Here's a search for the biaxial strain in the (11-20) plane at which Mg4Cd3Se3S4 (R3m) has a density of 3.897 g/cm³ (tolerance 0.009 g/cm³). All runs are PBEsol, done in VASP. We can only run at -2.4, -1.2, 0, +1.2 and +2.4 %, which means the closest match among those is the best we can report.

The first setting tried is 0 %, which gives 3.800 g/cm³.

The current value is too low, and stretching a crystal usually lowers its density. That makes -2.4 % the sensible next step. It gave 3.891 g/cm³. This one is inside the tolerance, which ends the search.